**Which pressure gives BaTe (rock salt) the wanted density**

This search sought the pressure giving BaTe (rock salt) a density of 5.43 g/cm³, within 0.02 g/cm³. All runs used SCAN with VASP 6.6.1. Runs were possible only at 0, 1, 2 and 3 GPa.

A first calculation at 0 GPa returned 5.02 g/cm³. The value so far was too low. Since pressure raises the density, the next run used 2 GPa, which gave 5.30 g/cm³.

A straight line through the two latest runs gave about 2.9 GPa for the target, so the next run was at 3 GPa, the closest available. It gave 5.43 g/cm³. This was within the tolerance, and the search for 5.43 g/cm³ ended after three runs.